## Finding the strain along [010] under uniaxial stress at which ScTaB2 (Pmn2_1) reaches a chosen density

Using UPET 0.3.1 and PET-MAD-S 1.6, we search for the strain along [010] under uniaxial stress at which ScTaB2 (Pmn2_1) reaches a density of 8.510 g/cm³ within 0.009 g/cm³. Calculations are available only at the following settings: -1.5, -0.75, 0, +0.75 and +1.5 %.

To start, we try 0 %, which gives 8.582 g/cm³. Physics tells us that stretching a crystal usually lowers its density. With the current value too high, the search moves to +1.5 %, which gives 8.493 g/cm³.

The results at 0 % and +1.5 % bracket the target. At +0.75 %, in between, we obtain 8.537 g/cm³. Both neighbours, +0.75 % and +1.5 %, miss the target of 8.510 g/cm³, although it lies between their results. The nearer is +1.5 %, with 8.493 g/cm³. By linear interpolation, the target would be met at about +1.21 %.